This report follows a search among 11 crystals of three elements. The target is a linear thermal expansion coefficient at 300 K of 7.69 ×10⁻⁶/K within 0.70 ×10⁻⁶/K, and we calculate each candidate with PET-OMAD-S in UPET.

Earlier calculations provide the bulk modulus of each candidate, listed below.

<table>
<tr><th>candidate</th><th>bulk modulus (GPa)</th></tr>
<tr><td>Ca4TeSe3 (Pm-3m)</td><td>45.8</td></tr>
<tr><td>HfPdSi (Pnma)</td><td>165.2</td></tr>
<tr><td>Al4NiOs3 (Im-3m)</td><td>217.1</td></tr>
<tr><td>CaAuAs (half-Heusler)</td><td>67.6</td></tr>
<tr><td>HfAlPd2 (Heusler)</td><td>158.1</td></tr>
<tr><td>In4AsN3 (P-43m)</td><td>100.7</td></tr>
<tr><td>BeAlNi2 (Heusler)</td><td>168.4</td></tr>
<tr><td>ZrRuSb (half-Heusler)</td><td>130.9</td></tr>
<tr><td>Rb2IBr (P4/mmm)</td><td>12.3</td></tr>
<tr><td>Y2CdHg (P4/mmm)</td><td>63.1</td></tr>
<tr><td>Bi2SO2 (P-3m1)</td><td>102.2</td></tr>
</table>

The search relies on earlier results for crystals of three elements, in which a higher bulk modulus mostly comes with a smaller linear thermal expansion coefficient at 300 K.

The search begins with Ca4TeSe3. Its linear thermal expansion coefficient at 300 K is 18.44 ×10⁻⁶/K.

To bring the value down, we take Bi2SO2, a crystal with a higher bulk modulus of 102.2 GPa. The result is 16.96 ×10⁻⁶/K.

The result is too high, so we move to a crystal with a higher bulk modulus: HfAlPd2, with 158.1 GPa. It gives 13.34 ×10⁻⁶/K.

The last value lies above the target, so the next candidate needs a higher bulk modulus. We choose Al4NiOs3 (217.1 GPa), which gives 7.78 ×10⁻⁶/K.

This crystal meets the criterion, and the search closes.